We search among 10 crystals of space group C2/m for one with a transverse speed of sound of 2.135 km/s within 0.060 km/s, computing one candidate at a time with SevenNet-l3i5 in SevenNet 0.13.0.

The candidates and their known mean atomic mass are:

| candidate | mean atomic mass (u) |
|---|---|
| MoP2 | 53 |
| Y6AlN7 | 47 |
| Na8NbGaO8 | 26 |
| LaInAu2O4 | 89 |
| Ba2PbBiS6 | 88 |
| AgPt2Ir | 173 |
| Ba2SO5 | 48 |
| Ge2OF5 | 32 |
| CoRu5Sn6 | 106 |
| K8NbGaO8 | 34 |

Among crystals of space group C2/m, a higher mean atomic mass has mostly gone together with a lower transverse speed of sound in earlier results, and the search makes use of this.

Candidate one is Ba2PbBiS6, which yields 1.255 km/s. To raise the result, we pick Y6AlN7, whose mean atomic mass is lower at 47 u. The calculation gives 4.129 km/s. Too high. Next comes MoP2, with a higher mean atomic mass of 53 u. We obtain 3.220 km/s. The search ends here without a match. The results so far and the search rule place the wanted mean atomic mass between 53 u and 88 u, but none of the untried candidates falls in that range. The closest value comes from Ba2PbBiS6, at 1.255 km/s.